The question is which biaxial strain in the (001) plane gives Zn2SiGeN4 (Pc) a minimum direct gap of 2.881 eV, within 0.020 eV. It is answered by calculations with LDA, carried out in SIESTA 5.4.2. The structures used had previously been relaxed with PBEsol. Calculations are available only at the following settings: -2, -1, 0, +1 and +2 %.

The first setting tried is −1 %, and the value there is 3.081 eV. That exceeds the target, but one point alone does not indicate which way to go. A second run at +1 % gives 2.887 eV. This is within the tolerance, and the search ends after two runs.